**Search over biaxial strain in the (001) plane for a chosen volume per atom of Hf4NbN5 (I4/mmm)**

The task is to find the biaxial strain in the (001) plane at which Hf4NbN5 (I4/mmm) has a volume per atom of 11.466 Å³, to within 0.040 Å³. I use PBEsol in Quantum ESPRESSO for the runs. Calculations can be run at 0, +1.5, +3 and +4.5 %, but not at values in between or beyond these.

I start at +3 %, which gives 11.753 Å³. So far the result has been too high. Stretching a crystal usually gives it more volume, which is why I chose 0 % for the next run. The result was 11.203 Å³. A linear estimate from the last two runs puts the target near +1.4 %, so I run at +1.5 %, the closest setting available. It gives 11.474 Å³. The search is complete after three runs, as the result falls within the tolerance.